### Tuning the strain along [0001] under uniaxial stress to reach a chosen mean nearest-neighbour distance for BaTiO3 (R3m)

The exercise asked at which strain along [0001] under uniaxial stress the mean nearest-neighbour distance of BaTiO3 (R3m) reached 2.0495 Å, within 0.0010 Å. Calculations with LDA in GPAW were used to answer it. Runs could be carried out only at -3, -1.5, 0, +1.5 and +3 %, so the search was restricted to these settings.

We began at 0 % and obtained 2.0614 Å.

Too high, but one run alone did not reveal which way to move. A run at +3 % followed and gave 2.0501 Å. This was within the tolerance of the target, and the search ended after two runs.